We search 11 crystals of space group P4/nmm that contain oxygen for a volume per atom of 14.67 Å³, within 0.50 Å³. One candidate is calculated at a time, with MACE-MPA-0 in MACE 0.3.16. Each candidate's mean atomic mass is already known. It is listed below.

\begin{tabular}{lr}
\hline
candidate & mean atomic mass (u) \\
\hline
LiNdSO & 49.81 \\
LaCuSbO & 85.05 \\
La4BiSbO4 & 95.04 \\
Li2TiGeO5 & 23.82 \\
CeSnO4 & 53.80 \\
LaZnPO & 62.82 \\
BaSrZrHfO6 & 59.07 \\
NaLiO & 15.31 \\
BaSrZrSnO6 & 53.09 \\
HfSiO & 74.19 \\
LaSbSe2O & 86.92 \\
\hline
\end{tabular}

For crystals of space group P4/nmm that contain oxygen, earlier results link the two properties. Those with a higher mean atomic mass mostly have a larger volume per atom. The next candidate is chosen on this basis.

First candidate: CeSnO4. Result: 12.44 Å³. This falls short. The next candidate, LaZnPO, has a higher mean atomic mass of 62.82 u. Its result is 18.16 Å³. A straight line through the last two results puts the target at a mean atomic mass of about 57.32 u. Among those left, BaSrZrHfO6 comes nearest (59.07 u). It gives 14.82 Å³. This crystal is the match. The search took three runs.